Target: a volume per atom of 25.0 Å³ (tolerance 0.4 Å³) for GaSb (zinc blende), to be reached by adjusting the pressure. Method PBEsol, code unnamed. The available settings are -2, -1, 0, 0.9, 2.1, 4.5, 9, 15, 22.5 and 30 GPa, and runs at any other setting are not possible.

The search begins at 0 GPa, which gives 28.5 Å³. Pressure lowers the volume per atom. With the value too high, 15 GPa is the next setting, and it yields 23.7 Å³.

A linear estimate from the last two runs puts the target near 10.94 GPa. The next run is at 9 GPa, the closest setting available, and gives 25.1 Å³. This is within the tolerance, and the search ends after three runs.